# Finding the biaxial strain in the (110) plane that gives ZrHfSi2O8 (I-4m2) a chosen strain normal to the plane

Our goal is a strain normal to the plane of -1.18 % for ZrHfSi2O8 (I-4m2), within 0.10 %, and the setting we can change is the biaxial strain in the (110) plane. We find it by running PBE calculations in VASP 6.6.1. The settings available to us are limited to -1, -0.5, +0.5 and +1 %, so the search has to stay within these values.

The search starts at -0.5 %, where the result is 0.58 %.

The value so far is too high. We know that a crystal that is stretched in a plane usually gets thinner across it, so the next setting should lie on the side this points to. We try +0.5 %, which gives -0.58 %.

The last two runs define a straight line, and that line reaches the target near +1.02 %. The closest setting on offer is +1 %. It gives -1.16 %.

This is within the tolerance, so we stop. In total the search needed three runs.